**Biaxial strain in the (001) plane as a means of fixing the minimum direct gap of MgS (rock salt)**

This experiment determines, with PBEsol in VASP, the biaxial strain in the (001) plane at which MgS (rock salt) has a minimum direct gap within 0.03 eV of 3.84 eV. Calculations can be carried out at the following settings only: -3, -1.5, 0, +1.5 and +3 %.

The first run is made at 0 % and gives 3.71 eV. Too low. To learn which direction raises it, the next run is at +1.5 %, which gives 3.50 eV.

Estimate (straight line through the last two runs): about -0.9 %. Next run at -1.5 %, nearest available. Result: 3.82 eV. The value is within the tolerance, which ends the search after three runs.